### Selecting a crystal from the crystals that contain titanium by its phonon-limited resistivity at 300 K

Calculations with the unnamed plane-wave code at the r2SCAN level were carried out candidate by candidate to find which of 12 crystals that contain titanium has a phonon-limited resistivity at 300 K of 6.26 μΩ cm within 1.00 μΩ cm. For each candidate, the table below gives the Drude plasma energy obtained in earlier calculations.

| candidate | Drude plasma energy (eV) |
|---|---|
| TiTaCN (R3m) | 6.800 |
| Ti3N2 (R-3m) | 2.751 |
| TiVIrMo (F-43m) | 2.857 |
| TiTaRu2 (P4/mmm) | 4.500 |
| TiNbSi2Ge2 (F222) | 4.218 |
| TiMoN (Imma) | 3.891 |
| TiMoSi4 (P4/mmm) | 4.475 |
| TiTaCu (P4/nmm) | 5.219 |
| TiCu4Ir (F-43m) | 3.206 |
| TiTaCN (Pmm2) | 3.785 |
| TiMo5 (P4/mmm) | 6.457 |
| TiAl2Co (P4/mmm) | 4.559 |

In earlier results for crystals that contain titanium, crystals with a higher Drude plasma energy mostly had a lower phonon-limited resistivity at 300 K, which guides the selection here. Calculated first, TiNbSi2Ge2 has a phonon-limited resistivity at 300 K of 14.38 μΩ cm. Being too high, this led us to a candidate with a higher Drude plasma energy, namely TiAl2Co (4.559 eV), for which the calculation gives 14.85 μΩ cm. The value for TiAl2Co departs further from the target, against the expected trend, so the Drude plasma energy is evidently not the only factor. With the result above the target, we turned to TiTaCu, whose Drude plasma energy of 5.219 eV is higher, and found 26.78 μΩ cm. Contrary to the rule of thumb, the result for TiTaCu moved away from the target, which shows that the Drude plasma energy alone does not determine the outcome. As the result is too high, TiMo5 was taken next because of its higher Drude plasma energy, 6.457 eV, and it gives 5.99 μΩ cm. This crystal is therefore the one that was looked for, and the search ends after four runs.